We want to know at which pressure the volume per atom of Al2Co (P-3m1) reaches 12.8 Å³, within 0.1 Å³. We answer this with EAM calculations in LAMMPS 22 Jul 2025. Runs are available at 0, 2, 4 and 8 GPa and at no other settings.

At 2 GPa, the starting point, the calculation yields 13.0 Å³. The value obtained so far is too high. Since pressure lowers the volume per atom, the next run uses 4 GPa, which gives 12.7 Å³.

The result is close enough to the target of 12.8 Å³, and no further runs are needed. An interpolation between the runs suggests that the value would be exactly 12.8 Å³ at about 3.33 GPa.